Calculations with PET-MAD-S 1.6 in UPET are made for one candidate at a time to find which of 9 crystals that contain indium has an estimated Vickers hardness of 8.0 GPa to within 0.1 GPa. For each candidate, the bulk modulus from earlier calculations is as follows.

| candidate | bulk modulus (GPa) |
|---|---|
| InBSbAs (Pm) | 70 |
| AlIn4Sb2As3 (Cm) | 52 |
| AlIn5SbAs3P2 (P1) | 58 |
| Al3GaInSb5 (Cm) | 49 |
| Ga2InB2As5 (I-4m2) | 82 |
| Al5InAs6 (Pmm2) | 65 |
| In8Sb3As5 (Pm) | 50 |
| Al2Ga2InAs5 (Imm2) | 64 |
| In4Sb3P (P-4m2) | 48 |

The choice of candidates follows a trend seen earlier for crystals that contain indium. Where the bulk modulus is higher, the estimated Vickers hardness is mostly higher as well.

Starting with Al3GaInSb5, the calculated estimated Vickers hardness is 3.8 GPa.

The value falls short of the target. Next is InBSbAs, which has a higher bulk modulus (70 GPa). Result: 4.8 GPa.

Since the result is below target, Ga2InB2As5 is chosen for its higher bulk modulus of 82 GPa. It gives 8.0 GPa.

The search ends here with this crystal. Total: three runs.